The target is a band gap of 4.68 eV for MgH2 (rutile), within 0.01 eV. I varied the pressure and calculated each setting with LAK in VASP. Any run would have to use one of 0, 2.5, 5 and 7.5 GPa.

Starting at 5 GPa, I got 4.76 eV. This is too high. I needed a second point to see the direction. At 0 GPa I get 4.68 eV. This one is within the tolerance. The search is finished.